The question considered here is which of 13 crystals of space group C2/m that contain silver reaches a density of 7.54 g/cm³ to within 0.20 g/cm³. Calculations in GPAW 26.7.0 with PBE address it, candidate by candidate. For all candidates, the mean atomic mass is known in advance and is given below.

```json
[
  {"candidate": "InAgSn2", "mean atomic mass (u)": 115.0},
  {"candidate": "AgAu3S2", "mean atomic mass (u)": 127.1},
  {"candidate": "Cu7AgO4", "mean atomic mass (u)": 51.4},
  {"candidate": "Al3Ag", "mean atomic mass (u)": 47.2},
  {"candidate": "Ag2GePbS4", "mean atomic mass (u)": 78.0},
  {"candidate": "K4AgAuBi2", "mean atomic mass (u)": 109.9},
  {"candidate": "AgPS3", "mean atomic mass (u)": 47.0},
  {"candidate": "Al2CuAg2", "mean atomic mass (u)": 66.7},
  {"candidate": "LiAg3Cl4", "mean atomic mass (u)": 59.0},
  {"candidate": "In2Ag3Sn2", "mean atomic mass (u)": 113.0},
  {"candidate": "Cu3AgRu2S6", "mean atomic mass (u)": 57.8},
  {"candidate": "NiCuAg2Au4Sn4", "mean atomic mass (u)": 133.4},
  {"candidate": "Li2Ag5", "mean atomic mass (u)": 79.0}
]
```

As earlier results for crystals of space group C2/m that contain silver show, those with a higher mean atomic mass mostly have a higher density as well, and this relationship informs the order in which candidates are examined.

Starting with Cu7AgO4, the calculated density is 6.07 g/cm³.

This value is too low, so a crystal with a higher mean atomic mass is considered next: Ag2GePbS4, whose mean atomic mass is 78.0 u. It gives 6.38 g/cm³.

Since the result falls short of the target, the next candidate is chosen with a higher mean atomic mass. This is K4AgAuBi2, with a mean atomic mass of 109.9 u, and its calculation yields 4.98 g/cm³.

This departs from the rule of thumb: the result for K4AgAuBi2 lies further from the target, so factors other than the mean atomic mass must also play a part. To raise the result, a candidate with a higher mean atomic mass is selected, namely AgAu3S2 (127.1 u). It yields 9.09 g/cm³.

Drawing a straight line through the two most recent results, the target corresponds to a mean atomic mass of roughly 120.6 u. Among the candidates left, InAgSn2, with 115.0 u, lies closest, and its calculation gives 7.56 g/cm³.

The deviation from the target lies within the tolerance. This crystal is accordingly the one sought, found after five runs.